## Search for the biaxial strain in the (0001) plane that yields a target band gap in BiTeCl (P6_3mc)

The biaxial strain in the (0001) plane required for the band gap of BiTeCl (P6_3mc) to reach 0.91 eV, within a tolerance of 0.02 eV, is located by a series of LDA runs in FLEUR MaX-R8.1. The crystal structures were not relaxed in these calculations but taken from a prior relaxation with PBE+D3(BJ). Calculations were restricted to 0, +1.5, +3 and +4.5 %.

An initial run at 0 % yields 1.06 eV.

The value from the first run at an extreme setting was found to be too high, which left settings on one side only. +1.5 % was taken next and gave 0.95 eV.

The last step went in the right direction but not far enough, so +3 % is tried next, giving 0.86 eV.

No setting meets the tolerance. The neighbouring settings +1.5 % and +3 % give results either side of the target of 0.91 eV, but neither lies close enough. The nearer is +1.5 %, with 0.95 eV, and a straight line between the two results reaches 0.91 eV at about +2.2 %.

A complete list of the runs, in order of execution, is provided in the following table.

| strain (%) | band gap (eV) |
|---|---|
| 0 | 1.06 |
| 1.5 | 0.95 |
| 3 | 0.86 |